The aim is to find the pressure at which CsLuC2O6 (C2/c) has a band gap of 4.669 eV, within 0.004 eV. The band gap is calculated with PBE in GPAW 26.7.0. The structures used here come from a prior relaxation with PBEsol. The available settings are restricted to 0, 5, 10 and 20 GPa.

The search starts at 0 GPa, which gives 4.409 eV.

Because the starting setting lies at the edge of the range and its result is too low, the remaining settings all lie on one side. Of these, 5 GPa is run next and yields 4.592 eV.

The value approached the target but did not reach it. The next setting, 20 GPa, lies further on and gives 4.667 eV.

The value is within the tolerance. The search ends.

The table below lists all runs described above in the order in which they were carried out.

| pressure (GPa) | band gap (eV) |
|---|---|
| 0 | 4.409 |
| 5 | 4.592 |
| 20 | 4.667 |